This entry searches for the shear strain between [11-20] and [1-100] at which the mean nearest-neighbour distance of Zr2InB (P6_3/mmc) is 2.5623 Å, allowing 0.0007 Å. PBEsol calculations in VASP supply the values. The calculations can be set up at 0, +1.5, +3 and +4.5 %, and at no other settings.

I start at 0 %, which gives 2.5671 Å.

The starting point was the extreme setting, and the value it produced was too high. Because no setting lies further out, the remaining candidates are all on one side. Running +3 % gives 2.5580 Å.

A linear estimate from the last two points puts the target near +1.6 %. I run at +1.5 %, the closest setting, and get 2.5627 Å.

The result is within the tolerance, so no further runs are needed. The search took three runs in total.